Biaxial strain in the (0001) plane needed to reach a target volume per atom in Hf (hcp)

The task is to find the biaxial strain in the (0001) plane at which Hf (hcp) has a volume per atom of 21.0 Å³, to within 0.1 Å³. The calculations use PBEsol in the unnamed code. Keep in mind that runs exist only for -2, -1, 0, +1 and +2 %, so the answer must be one of these settings.

Run one is made at 0 %. It gives 21.6 Å³. Because stretching a crystal usually gives it more volume, a result that is too high tells us which side to search on. The next run uses -1 % and gives 21.3 Å³. A linear estimate from the last two results puts the target near -2.0 %. We run the closest available setting, -2 %, and obtain 21.0 Å³. Since this lies within the tolerance, the search is finished.